Target: a density of 6.628 g/cm³, within 0.500 g/cm³. Candidates: 14 crystals of two elements. Each is calculated with PBEsol in CP2K, one at a time.

The candidates and their known mean atomic mass are listed here.

```
candidate,structure,mean atomic mass (u)
TiSi,Cmmm,38.0
GeSe,rock salt,75.8
TiSe,Cm,63.4
CuPd,Cmmm,85.0
TlF,C2/m,111.7
TaRu,P4/mmm,141.0
MoSe2,P6_3/mmc,84.6
Na2S,antifluorite,26.0
TiTe,C2/m,87.7
NbRu,P4/mmm,97.0
CO2,I-42d,14.7
NbIr,P4/mmm,142.6
CrBr2,P-1,70.6
TiO,CsCl type,31.9
```

Earlier data on crystals of two elements show a trend. A higher mean atomic mass mostly comes with a higher density. Na2S is calculated first. The density is 1.847 g/cm³. The result falls short of the target. We move to CrBr2, with a higher mean atomic mass of 70.6 u, and get 4.358 g/cm³. A straight line through the last two results puts the target at a mean atomic mass of about 110.9 u. Of those left, TlF is nearest, with 111.7 u. It gives 8.715 g/cm³. A linear estimate from the last two results gives a mean atomic mass of about 92.0 u. The closest remaining candidate is TiTe (87.7 u), which gives 6.661 g/cm³. This is the crystal sought. The search ends after four runs.